At which strain along [100] under uniaxial stress does the maximum atomic spin moment of Ca2V2O5 (Pbam) reach 1.25 μB, within 0.01 μB? We answer this with PBE calculations in Quantum ESPRESSO 7.5. Only the settings -2.4, -1.2, 0, +1.2 and +2.4 % are available for runs.

At 0 %, the first calculation yields 1.22 μB. Too low, but a single point does not tell the direction. The second run, at -2.4 %, gives 1.20 μB. The last two runs define a line that meets the target near +3.6 %. Running at +2.4 %, the nearest setting, gives 1.29 μB. Between 0 % and +2.4 % the target must be reached, so +1.2 % comes next. It gives 1.25 μB. The deviation from the target of 1.25 μB is within the tolerance, so no further runs are needed.